Target: a mean nearest-neighbour distance of 2.691 Å for Zn2Au (I4/mmm), within 0.001 Å. Setting varied: strain along [110] under uniaxial stress. Method: PBEsol in VASP. For this question, the choice is limited to 0, +0.75, +1.5 and +2.25 %, since those are the only settings at which runs are possible.

Starting at +0.75 %, we obtain 2.694 Å.

Since the value is too high and one run says nothing about direction, we add a run at +1.5 %, which yields 2.689 Å. No setting meets the tolerance. The target of 2.691 Å lies between the results for +0.75 % and +1.5 %, which are neighbours among the available settings, but neither is close enough. The closest is +1.5 %, at 2.689 Å. A straight line between the two results reaches the target at about +1.20 %.